Looking through sheets that contain gallium for a given minimum direct gap

I am looking for a crystal among 15 sheets that contain gallium whose minimum direct gap is 1.78 eV, within 0.07 eV. Each candidate is calculated in turn with PBE+D3(BJ) in the unnamed plane-wave code.

Earlier calculations provide the mean nearest-neighbour distance for all candidates, listed here.

| candidate | form | mean nearest-neighbour distance (Å) |
|---|---|---|
| GaIn3Se4 | 2 layers | 2.59 |
| GaTeCl | single layer | 2.35 |
| GaInSeS | single layer | 2.51 |
| Ga3In3Te4Se2 | 2 layers | 2.63 |
| GaInTeSe | 3 layers | 2.64 |
| AlGaTe2 | single layer | 2.58 |
| Ga3In3TeSe5 | single layer | 2.54 |
| GaInTe2 | 3 layers | 2.70 |
| GaInSe2 | parallel, Se over a hollow | 2.57 |
| GaInSe3 | single layer | 2.50 |
| GaSe | turned 180°, Se over a hollow | 2.46 |
| GaS | 4 layers | 2.34 |
| Ga3InSe4 | single layer | 2.49 |
| Li3AlGa2S6 | single layer | 2.33 |
| GaInS2 | 2 layers | 2.44 |

For sheets that contain gallium, earlier results suggest that a larger mean nearest-neighbour distance mostly goes with a smaller minimum direct gap, and the choice of candidates follows this.

The calculation for GaInTe2, the first candidate, gives 0.69 eV.

Too low, so I pick GaInSeS, whose mean nearest-neighbour distance is smaller at 2.51 Å. Its result is 1.96 eV.

A straight line through the last two results puts the target at a mean nearest-neighbour distance of about 2.54 Å. Of those left, Ga3In3TeSe5 comes nearest (2.54 Å). It gives 1.78 eV.

So this is the crystal that fits the target of 1.78 eV. The search ends after three runs.